Selecting crystals that contain gallium by formation energy

Which of 10 crystals that contain gallium has a formation energy of −0.555 eV/atom, within 0.060 eV/atom? Candidates are calculated one after another with PET-MAD-S 1.6 in UPET.

Known values of the volume per atom from earlier calculations are collected for all candidates here.

| candidate | volume per atom (Å³) |
|---|---|
| AlGaSe2 (I4/mcm) | 24.07 |
| Al5GaN6 (Cm) | 10.58 |
| AlGaIn4As6 (P3m1) | 26.55 |
| AlGa4BiN6 (P3m1) | 12.48 |
| Al3Ga2BN6 (Cm) | 9.94 |
| Al2Ga2As3P (Fmm2) | 22.24 |
| Cs2LiGaHF5 (Cm) | 16.93 |
| Al2Ga5Ge (P3m1) | 21.84 |
| LaGa3Ag (I-4m2) | 20.27 |
| GaInBiP (P3m1) | 28.75 |

For crystals that contain gallium, earlier results show that the formation energy is mostly higher where the volume per atom is larger. This rule guides which candidate comes next.

Starting with Al2Ga5Ge gives 0.163 eV/atom.

Too high a value calls for a smaller volume per atom. The candidate Cs2LiGaHF5, with 16.93 Å³, is calculated next and gives −2.641 eV/atom.

Joining the two latest results by a straight line points to a volume per atom of roughly 20.58 Å³. LaGa3Ag, with 20.27 Å³, is nearest among those left and yields −0.579 eV/atom.

That value meets the target of −0.555 eV/atom, so this crystal is the one looked for.